**Progress on finding the pressure that gives Ba2TiPbO6 (P4/mmm) the wanted volume per atom**

We have been determining, by calculation with SevenNet-0 in SevenNet, which pressure gives Ba2TiPbO6 (P4/mmm) a volume per atom of 14.468 Å³ to within 0.050 Å³. Only the settings 0, 2.5, 5, 7.5 and 10 GPa were available for runs, and no values between them have been computed.

A first run at 7.5 GPa yielded 13.970 Å³. The value obtained so far was too low, and since pressure lowers the volume per atom, the search moved to 2.5 GPa, which gave 14.466 Å³. Since this is within the tolerance, the search was complete.